## Search over strain along [001] under uniaxial stress for a chosen mean nearest-neighbour distance of Zr4HfN5 (I4/m)

The task is to find the strain along [001] under uniaxial stress at which the mean nearest-neighbour distance of Zr4HfN5 (I4/m) reaches 2.2439 Å, within 0.0009 Å. Each run is a PBEsol calculation in Quantum ESPRESSO 7.5. Calculations can be performed at -1.5, -1, -0.5 and 0 % only.

The first run, at 0 %, gives 2.2532 Å. -0.5 % is chosen next because the value is too high and stretching a crystal usually moves its atoms apart. The calculation returns 2.2483 Å.

The last two runs define a straight line that meets the target at about -0.95 %. The nearest possible setting, -1 %, yields 2.2434 Å. The target of 2.2439 Å is met within the tolerance after three runs.